We ask at which biaxial strain in the (100) plane the density of GeS (Pnma) reaches 4.174 g/cm³, within 0.005 g/cm³, and answer this with rev-vdW-DF2 calculations in VASP. Runs are available at -1.5, -1, -0.5 and 0 % and at no other settings.

Our first calculation was done at −1 %. It yields 4.246 g/cm³. The value so far is too high. Since stretching a crystal usually lowers its density, the next run moved to 0 %, which gave 4.174 g/cm³. With 4.174 g/cm³ at 0 %, the target of 4.174 g/cm³ is met. The search took two runs.